The aim was to find the strain along [0001] under uniaxial stress at which the mean nearest-neighbour distance of Mg2ZnO3 (P-3m1) reached 2.1301 Å, within 0.0006 Å. This was determined by calculations with SevenNet-0 in SevenNet. Only the settings 0, +1, +2 and +3 % were accessible to the calculations.

The initial setting was +3 %, for which 2.1417 Å was obtained. The current value was too high, and because stretching a crystal usually moves its atoms apart, the search turned to the side this implied. At +2 % the result was 2.1377 Å. A linear estimate put the target at approximately +0.1 %. The closest setting that could be used was 0 %, where the result was 2.1303 Å. This value satisfied the tolerance set for the target, and the search finished after three runs in total.